### Selection from crystals of space group Pmm2 by maximum zone-centre phonon frequency without LO shift

From 11 crystals of space group Pmm2, a crystal with a maximum zone-centre phonon frequency without LO shift of 533.72 cm⁻¹, within 10.00 cm⁻¹, is to be found. Candidates are calculated singly with PET-OMat-S in UPET 0.3.1.

The candidates are listed with their known mean atomic mass.

```
candidate  mean atomic mass (u)
AgIrW2                      167
AlGaSbAs                     73
ZrWN2                        76
CoCuPdSn                     87
MgZn3O4                      36
In4Sb2PN                     93
Al4SbAs2P                    51
In4As3P                      89
ZrTaV2Si4                    61
TaVN2                        65
Co3Ni2Ru3                    75
```

Among crystals of space group Pmm2, a higher mean atomic mass has mostly been found together with a lower maximum zone-centre phonon frequency without LO shift in earlier calculations, and the search is guided accordingly. CoCuPdSn is calculated first, giving 216.14 cm⁻¹. Since the value is too low, MgZn3O4 is calculated next for its lower mean atomic mass of 36 u. The result is 531.74 cm⁻¹. The target of 533.72 cm⁻¹ is met by MgZn3O4 at 531.74 cm⁻¹ after two runs.